Search for a target electron mean free path at 300 K among crystals that contain carbon

Calculations with PBEsol in the unnamed plane-wave code, carried out for one candidate at a time, are used to find which of 11 crystals that contain carbon has an electron mean free path at 300 K of 7.3 nm within 0.6 nm. The Fermi velocity of every candidate is known from earlier calculations and is given in the following table.

| candidate | mean Fermi velocity (×10⁵ m/s) |
|---|---|
| ZrTiC2 (R-3m) | 5.37 |
| HfTaCN (R3m) | 7.80 |
| TaWC2 (Imm2) | 3.37 |
| WMoC2 (Imm2) | 5.47 |
| TaSiC2 (P3m1) | 3.35 |
| Nb2C (CdI2 type) | 3.00 |
| VMoC (P3m1) | 4.71 |
| Zr2CN (P4/mmm) | 8.02 |
| ZrHfC (R3m) | 3.94 |
| HfMoCN (P3m1) | 3.59 |
| TaVC2 (R3m) | 3.44 |

For crystals that contain carbon, previous results show a longer electron mean free path at 300 K in most cases where the Fermi velocity is higher. This relation directs the search.

The initial calculation, for TaVC2, yields 4.1 nm.

A result below the target calls for a crystal with a higher Fermi velocity. The next candidate, ZrHfC (3.94 ×10⁵ m/s), gives 7.2 nm.

The result matches the target of 7.3 nm within the tolerance, so this is the crystal that was looked for.